Finding the pressure that gives SiS2 (I-42d) a set band gap

Find, with LDA in ABINIT, the pressure that gives SiS2 (I-42d) a band gap of 2.623 eV within 0.040 eV. The geometries come from an earlier relaxation with HSE06. Only the settings 0, 1.5, 3 and 6 GPa are available for runs.

At 1.5 GPa: 2.827 eV. Too high, and one run shows no direction, so a second run follows at 0 GPa: 3.068 eV. A straight line through the last two runs reaches the target near 2.8 GPa. The nearest available setting, 3 GPa, gives 2.597 eV. This matches 2.623 eV within the tolerance. The search ends after three runs.